Which biaxial strain in the (001) plane brings the density of MgZnF4 (P-42_1m) to 3.85 g/cm³, within 0.01 g/cm³? The answer is sought with PBE in GPAW. Calculations are available only at the following settings: -1, 0, +1 and +2 %.

A first calculation at 0 % yields 3.90 g/cm³. The value so far is too high. Since stretching a crystal usually lowers its density, the next run moves to +1 %, which gives 3.85 g/cm³. The target is reached at +1 %, with 3.85 g/cm³, after two runs.